**Identifying a crystal with a prescribed change in volume per atom among point defects in crystals that contain nitrogen**

The question considered here is which of 10 point defects in crystals that contain nitrogen reaches a change in volume per atom of 10.988 % to within 0.500 %. Calculations in Quantum ESPRESSO 7.5 with PBEsol address it, candidate by candidate.

The following table lists the distance to the site's neighbours of the candidates, taken from earlier calculations.

| candidate | crystal structure | defect | mean distance to neighbours (Å) |
|---|---|---|---|
| Hf2Ti3N5 | Immm | 20% Se | 2.68 |
| TaW2N3 | P-6m2 | 16.7% O | 2.41 |
| Zr5HfN6 | Pmmm | O-doped, cell of 24 atoms | 2.34 |
| Ti2NbVN4 | Pmmm | 25% H | 2.13 |
| Ta2VN3 | P-6 | 16.7% Hf | 2.17 |
| MgGa2GeN4 | Pmm2 | Bi-doped, +2% biaxial strain in the (001) plane, cell of 32 atoms | 2.21 |
| Hf2TiCN2 | P3m1 | S-doped, cell of 24 atoms | 2.39 |
| InN | wurtzite | 25% C, −1.5% biaxial strain in the (0001) plane | 2.19 |
| HfTiN2 | P4/mmm | 5% As | 2.41 |
| Hf2CN | R-3m | 12.5% Ti | 2.24 |

In selecting candidates, use is made of the observation, based on earlier results for point defects in crystals that contain nitrogen, that a larger distance to the site's neighbours is mostly associated with a larger change in volume per atom.

The first candidate is Ta2VN3 with 16.7% Hf, with a change in volume per atom of 1.095 %. The result is below the target, which points to a crystal with a larger distance to the site's neighbours. For TaW2N3 with 16.7% O, with a distance to the site's neighbours of 2.41 Å, the value obtained is 10.948 %. This crystal is therefore the one that was sought, and the search ends after two runs.